# Selecting from crystals that contain copper for a required elastic constant C12

This section describes a search over 12 crystals that contain copper. The target is an elastic constant C12 of 56 GPa, with a tolerance of 2 GPa, and each elastic constant C12 is computed with PET-MAD-S 1.6 in UPET, one candidate at a time.

The candidates and their volume per atom, as known from earlier calculations, are these:

```
candidate	volume per atom (Å³)
TlCuSeS (P-4)	23.825
CuAuSn2 (R3)	20.873
LuYCuOs (F-43m)	19.289
AlCuAg2 (I-4m2)	15.081
InCu2Au (F-43m)	15.575
Cu2AgAu (I4/mmm)	14.495
CuAgPdBi (F-43m)	18.020
YCuS2 (I-42d)	23.065
TiZnCu2Se4 (I-42m)	21.947
ScAl8Cu4 (I4/mmm)	14.519
ZnAl4Cu (I422)	14.971
Al4CuPt (R-3m)	16.652
```

In crystals that contain copper, as earlier results show, the elastic constant C12 mostly decreases as the volume per atom becomes larger. This served as our guide in the search.

First we calculate Cu2AgAu and obtain 97 GPa. Too high, so we move to a larger volume per atom. The candidate TiZnCu2Se4 has 21.947 Å³ and gives 63 GPa. A straight-line estimate through the latest two results gives a volume per atom of about 23.481 Å³. Of the candidates not yet calculated, TlCuSeS lies nearest, at 23.825 Å³, and yields 55 GPa. Since this crystal meets the target, we stop here.